Selecting, from crystals that contain sulfur, a crystal of given band gap

Among 14 crystals that contain sulfur, one with a band gap of 1.981 eV within 0.100 eV is sought. Candidates are calculated one after the other with HSEsol using the unnamed plane-wave code. Structural relaxation had been carried out beforehand with r2SCAN, and the resulting structures were used without further change.

The table below gives the mean atomic mass of the candidates, known before the search begins.

```
candidate   structure  mean atomic mass (u)
Mg2Zn2CdS5       Imm2                    45
GeSnS4            I-4                    53
TaCu3S4         P-43m                    62
Zn2SeS          I-42d                    60
CsLiMoS4        F-43m                    52
Hg2SeS          I-42d                   128
Hg2SnPbS4        Cmmm                   107
Yb4SeS3         Pm-3m                   108
NaCrS2           R-3m                    35
Cd3TeS2          P3m1                    88
CdS          wurtzite                    72
Cd3SeS2         P-3m1                    80
Hf4TeSe2S5         Cm                    97
SnS2            Fd-3m                    61
```

Among crystals that contain sulfur, a higher mean atomic mass has generally been found to accompany a smaller band gap in earlier results. The selection of candidates is guided accordingly. The search begins with Cd3TeS2, for which the calculation gives 0.632 eV. Since the result falls short of the target, the next candidate is chosen with a lower mean atomic mass. This is Zn2SeS, with a mean atomic mass of 60 u, and its calculation yields 2.695 eV. Drawing a straight line through the two most recent results, the target corresponds to a mean atomic mass of roughly 70 u. Among the candidates left, CdS, with 72 u, lies closest, and its calculation gives 2.044 eV. The result matches the target of 1.981 eV within the tolerance, so this crystal is identified as the one sought.